Which of 9 crystals of two elements has a density of 19.339 g/cm³, within 0.500 g/cm³? The density is calculated with PBEsol in VASP, one candidate at a time.

Known mean atomic masses of the candidates:

<table>
<tr><th>candidate</th><th>structure</th><th>mean atomic mass (u)</th></tr>
<tr><td>InBi</td><td>C2/m</td><td>161.90</td></tr>
<tr><td>AuSe</td><td>C2/m</td><td>137.97</td></tr>
<tr><td>V3Sb</td><td>Pm-3n</td><td>68.65</td></tr>
<tr><td>MoP</td><td>rock salt</td><td>63.46</td></tr>
<tr><td>AgTe3</td><td>R3m</td><td>122.67</td></tr>
<tr><td>NiC</td><td>Cmcm</td><td>35.35</td></tr>
<tr><td>Ni2Pd</td><td>P-6m2</td><td>74.60</td></tr>
<tr><td>InAg3</td><td>I4/mmm</td><td>109.61</td></tr>
<tr><td>Ir6Ru</td><td>C2/m</td><td>179.20</td></tr>
</table>

Previous results show that, for crystals of two elements, the mean atomic masses and densities mostly rise together: a higher mean atomic mass goes with a higher density. The choice was made accordingly. AgTe3 is calculated first: 7.557 g/cm³. The value falls short of the target. A higher mean atomic mass is chosen, that of Ir6Ru (179.20 u), giving 21.305 g/cm³. By the linear estimate, the mean atomic mass should be about 171.12 u. Nearest among the remaining crystals: InBi, 161.90 u, giving 9.276 g/cm³. Closest result so far: 21.305 g/cm³, for Ir6Ru. By the guiding rule and the computed values, the wanted mean atomic mass should fall between 161.90 u and 179.20 u. No untried candidate is found there, so the search toward 19.339 g/cm³ is closed after three runs.